Target: volume per atom of TaNb2P3 (I4/mmm) equal to 15.52 Å³ ± 0.04 Å³, varying the pressure. Method: PBEsol, run in GPAW. Runs can be performed at 0, 4, 8 and 12 GPa, and at no other setting.

Starting at 0 GPa, the result is 15.85 Å³. Present result: too high. Relevant relation: pressure lowers the volume per atom. Next setting: 8 GPa. Result at 8 GPa: 15.22 Å³.

A straight line through the two most recent runs puts the target at roughly 4.2 GPa. The next run uses 4 GPa, the closest possible setting, and yields 15.52 Å³. The result lies within the tolerance, so the search ends here.